At which share of As replaced by P does the density of InAs (zinc blende) come to 5.30 g/cm³, within 0.04 g/cm³? The question is addressed by calculations with LDA, carried out in CP2K. Runs can be carried out at 0, 25, 50, 75 and 100 %, and at no other settings.

The search begins at 0 %, where the result is 5.70 g/cm³. Because the opening run at the extreme end of the range already produced a value above the target, the search could move in one direction only. At 50 % the result was 5.31 g/cm³. The result is close enough to the target value of 5.30 g/cm³, so the search ends after two runs.